The density of AlGa2InO6 (Cm) is to reach 6.213 g/cm³, within 0.020 g/cm³, by choice of the pressure. Runs use MACE-MPA-0+D3(BJ) in MACE. No settings other than 0, 3, 6, 9 and 12 GPa are available for runs.

The first run, at 0 GPa, gives 5.571 g/cm³. The value so far is too low. Since pressure raises the density, the next run uses 6 GPa, which gives 6.073 g/cm³. Taking the last two runs as a straight line, the target falls at about 7.7 GPa. The closest setting available, 9 GPa, yields 6.172 g/cm³. Not far enough yet. A run further on, at 12 GPa, yields 6.268 g/cm³. The search ends without a match. The results for 9 GPa and 12 GPa, which are neighbours, bracket 6.213 g/cm³, yet both fall outside the tolerance. The closest is 9 GPa at 6.172 g/cm³, and linear interpolation puts the target near 10.3 GPa.